At what pressure is the volume per atom of NiCu3 (Cmmm) 11.28 Å³, to within 0.02 Å³? We find out with r2SCAN calculations in GPAW 26.7.0. Runs are possible only at 0, 1.5, 3, 4.5 and 6 GPa.

The first try uses 3 GPa and yields 11.10 Å³. With the value too low, the search turns to 0 GPa, because pressure lowers the volume per atom. The run gives 11.28 Å³. The result is close enough to the target of 11.28 Å³. The search stops here.